This search looks for the pressure that brings the lattice parameter a of Au (fcc) to 4.0232 Å within 0.0030 Å, using LAMMPS 22 Jul 2025 with EAM. The settings available for a run are 0, 2, 4 and 8 GPa, and nothing in between.

Running at 0 GPa first, we obtain 4.0800 Å. Running 2 GPa next gives 4.0642 Å. This setting was chosen because the value was too high and pressure usually shortens the lattice parameters. A straight line through the last two runs reaches the target at about 7.2 GPa. The nearest available setting is 8 GPa, which gives 4.0221 Å. The result falls within the tolerance, which completes the search.